Out of 12 crystals that contain nitrogen, I want one whose minimum direct gap comes to 1.1 eV within 0.1 eV. The calculations use HSE06+D3(BJ)-ATM in the unnamed code, and I do them for one candidate at a time. I did not relax the structures in this step. They had been relaxed with PBEsol beforehand.

Known values of the mean atomic mass for all candidates:

```
candidate	structure	mean atomic mass (u)
TaInN2	P3m1	80.95
Y2InN3	P-3m1	55.78
AlIn5N6	P3m1	57.09
AlB5N6	P3m1	13.76
Sc4AlInN6	Pm	33.81
Y2Sc5GaN8	P4/mmm	36.52
YAl3Ga2N6	Cm	32.78
ZrSiN2O	Cc	32.66
Ge2SnN4	Cc	45.71
ScAl2Ga3N6	P3m1	32.68
AlGa5N6	P3m1	38.30
Sc2InN3	P-3m1	41.13
```

Earlier results for crystals that contain nitrogen show that those with a higher mean atomic mass mostly have a smaller minimum direct gap. This relation guides the choice among the candidates. The first candidate is AlB5N6, with a minimum direct gap of 6.0 eV. Since the result is above the target, I picked a crystal with a higher mean atomic mass: AlIn5N6, at 57.09 u. It gives 1.0 eV. This is the crystal I was looking for, so the search ends here.